Which of 9 crystals that contain rubidium has a band gap of 3.062 eV, within 0.060 eV? To answer this, the band gap is computed for each candidate in turn, with MS2 in GPAW. The structures used here had been relaxed previously with a separate method, r2SCAN. The table below lists each candidate together with its mean atomic mass, which is already known.

```
candidate   structure  mean atomic mass (u)
RbBSe3         P2_1/c                    67
Rb2CO3       P6_3/mcm                    38
Rb2Pt3S4         Fmmm                    98
Rb4TeS           R-3m                    84
Rb2PtC2         P-3m1                    78
Rb4SiO4           P-1                    48
Rb4B4Se9S3         P1                    60
Rb4GeO4           P-1                    53
Rb4B4Se5S7         P1                    50
```

Previous results for crystals that contain rubidium show mean atomic mass and band gap varying in opposite directions in most cases, those with a higher mean atomic mass having a smaller band gap. This was used to direct the search. The first candidate is Rb2Pt3S4, with a calculated band gap of 1.672 eV. The value falls short of the target. The next candidate therefore has a lower mean atomic mass: RbBSe3, at 67 u, which gives 2.075 eV. Since the result is too low, Rb4SiO4 is chosen next for its lower mean atomic mass of 48 u. Its calculated value is 3.083 eV. This crystal is therefore the one sought.